Tuning the mean nearest-neighbour distance of AlCoAg (I4mm) by biaxial strain in the (001) plane

To establish the biaxial strain in the (001) plane at which the mean nearest-neighbour distance of AlCoAg (I4mm) equaled 2.5333 Å to within 0.0009 Å, a series of MACE-MPA-0 calculations was run in MACE. Only the settings 0, +1.5, +3 and +4.5 % were available for the calculations.

We started at 0 % and obtained 2.5233 Å. The value obtained so far was too low. Since stretching a crystal usually moves its atoms apart, the search moved to +3 %, which gave 2.5331 Å. The result was accordingly accepted as matching the target of 2.5333 Å, and the search was stopped.